At which thickness of a film with (100) faces does the work function of TaNbN2 (Imm2) come to 4.198 eV, within 0.010 eV? Calculations with PBE in GPAW 26.7.0 are used to answer this. Results can be obtained for 4.4, 5.9, 7.4 and 8.9 Å, and for no setting in between or beyond.

At 8.9 Å, the first calculation gives 4.249 eV.

The first run used the setting at one end of the range. Its value was too high. Only settings on one side are left, so 5.9 Å is next. It gives 4.196 eV. The result lies close enough to the target of 4.198 eV, so no further run is needed.